Setting the strain along [001] under uniaxial stress to reach a chosen minimum direct gap in ZrHfGe2O8 (I-4)

This section looks at the minimum direct gap of ZrHfGe2O8 (I-4). We look for the strain along [001] under uniaxial stress where it equals 4.138 eV, within 0.010 eV. All runs use PBEsol in GPAW. Only the following settings are possible for the runs: -4.5, -3, -1.5 and 0 %.

The first run is at -4.5 %. It gives 3.908 eV. The search started at one end of the range, and the result was too low. That leaves only the settings on one side. I chose -3 % for the next run. The result was 3.999 eV. We moved in the right direction but did not reach the target. So we continue to -1.5 %. The result is 4.073 eV. A straight line through the last two runs reaches the target at about -0.2 %. The nearest setting we can use is 0 %. It gives 4.133 eV. This is within the tolerance of the target, so the search ends.

All the runs described above are listed here in order.

| strain (%) | minimum direct gap (eV) |
|---|---|
| -4.5 | 3.908 |
| -3 | 3.999 |
| -1.5 | 4.073 |
| 0 | 4.133 |